**Selection of crystals that contain gallium by band gap**

r2SCAN+rVV10 calculations in VASP are used to find, among 11 crystals that contain gallium, one with a band gap of 1.267 eV. A result within 0.100 eV counts as a match. Candidates are calculated one by one. All calculations start from structures that had been relaxed with PBEsol. Known values of mean atomic mass for the candidates:

```
candidate   structure  mean atomic mass (u)
Mg4Ga2O7     P6_3/mmc                 26.82
GaInN2           P3m1                 53.14
Sr2TaGaN4        P4mm                 60.24
TaGaGeC          P3m1                 83.83
GaBSbN           Pmm2                 54.08
Sr2TaGaO6        I4/m                 52.19
Al6GaBN8        F-43m                 22.16
GaAgO2           P3m1                 52.40
Ga3InP4           R3m                 55.99
Ga5As2P3           Cm                 59.14
AlGa2InAs4      P-42m                 72.62
```

Within crystals that contain gallium, the band gap is mostly smaller where the mean atomic mass is higher. Earlier results show this trend. It guides which candidate comes next.

The search starts with Ga3InP4. The result is 1.453 eV.

Above the target. The search turns to Ga5As2P3, whose mean atomic mass is 59.14 u, a higher value. Its result is 1.642 eV.

The result for Ga5As2P3 moved away from the target, against the rule of thumb. The mean atomic mass is not all that counts. Since the result was too high, I moved to a crystal with a higher mean atomic mass, Sr2TaGaN4 (60.24 u), and got 1.215 eV.

This crystal is the one sought. The search ends.